Question: which of 12 crystals that contain tantalum has a formation energy of -2.2041 eV/atom, within 0.0700 eV/atom? The formation energy is calculated with PBE+D3(BJ) in the unnamed plane-wave code, one candidate at a time.

Known mean nearest-neighbour distance, taken from earlier calculations, per candidate:

| candidate | mean nearest-neighbour distance (Å) |
|---|---|
| TaReS4 (P-6m2) | 2.4240 |
| Ta3RuSeS7 (P3m1) | 2.4503 |
| TaWS4 (Cm) | 2.4222 |
| Ta2SeO3 (P3m1) | 2.1751 |
| ScTaBi2Cl2 (P2/m) | 2.6612 |
| Ta2W2O11 (R-3m) | 1.8225 |
| Ta2PdSe5 (Cmcm) | 2.5515 |
| Ta2Mo2O11 (R-3m) | 1.8123 |
| Ta2W2Te3S5 (Cm) | 2.5094 |
| TaMoTeS3 (P3m1) | 2.4877 |
| TaSe2 (Pa-3) | 2.5961 |
| TaW3Se4S4 (P3m1) | 2.4754 |

Among crystals that contain tantalum, those with a larger mean nearest-neighbour distance mostly have a higher formation energy. The search uses this. First candidate: TaReS4, with -0.8127 eV/atom. Too high, so the search moves to a smaller mean nearest-neighbour distance. Ta2W2O11 has 1.8225 Å and gives -2.4551 eV/atom. The result is below the target. Ta2SeO3 has a larger mean nearest-neighbour distance (2.1751 Å) and is tried next. It gives -1.8142 eV/atom. No match found. Going by the results so far and the search rule, the wanted crystal should have a mean nearest-neighbour distance from 1.8225 Å to 2.1751 Å. No untried candidate has a mean nearest-neighbour distance in this range. The closest result was -2.4551 eV/atom, for Ta2W2O11.